**The minimum direct gap of crystals of space group P3m1 that contain sulfur: a targeted search**

Which of 11 crystals of space group P3m1 that contain sulfur has a minimum direct gap of 0.37 eV, within 0.04 eV? The candidates are calculated one by one with LDA in GPAW. Prior to these calculations, all structures were relaxed with PBE. The mean atomic mass of each candidate is already known and is listed below.

```
candidate   mean atomic mass (u)
Mg8SeS7                    31.11
Mg2ZnTe2S                  66.88
MgZn2SeS2                  49.69
Zn3Sn5SeS7                 68.32
Be3HgS4                    44.48
Zn3CdSe2S2                 66.33
Cd2SeS                     83.96
Mg3TeSeS                   51.92
Zn5Hg3S8                   74.07
Zn3TeSeS                   72.46
Zn3SeS2                    56.54
```

In earlier results for crystals of space group P3m1 that contain sulfur, the mean atomic mass and the minimum direct gap mostly move in opposite directions: a higher mean atomic mass goes with a smaller minimum direct gap. This is used to select candidates.

Starting with Mg8SeS7, the calculation gives a minimum direct gap of 2.37 eV.

With the value too high, Zn5Hg3S8 is chosen next for its higher mean atomic mass of 74.07 u. Its result is 0.31 eV.

A straight line through the last two results puts the target at a mean atomic mass of about 72.82 u. Zn3TeSeS comes nearest among those left, at 72.46 u. It gives 0.16 eV.

Contrary to expectation from the rule of thumb, the result for Zn3TeSeS moved away from the target. The mean atomic mass is thus only a partial guide, and the search goes on. Since the value is too low, a candidate with a lower mean atomic mass follows, namely Mg2ZnTe2S with 66.88 u. The calculation gives 0.37 eV.

Having reached the target after four runs, the search ends with this crystal.